For Nb3Rh (Pm-3n), we look for the strain along [110] under uniaxial stress at which the density comes to 9.14 g/cm³ within 0.01 g/cm³. All runs use PBE and are done in VASP. Runs can be done at -1.5, 0, +1.5 and +3 %, but not at any setting in between or beyond.

The first run, at -1.5 %, gives 9.27 g/cm³. The current result is too high. Given that stretching a crystal usually lowers its density, the setting 0 % is the sensible next step, and it yields 9.23 g/cm³. A linear estimate from the last two runs points to about +3.4 %. We use +3 %, the nearest setting we can run, and obtain 9.13 g/cm³. That falls close enough to 9.14 g/cm³, and the search is done.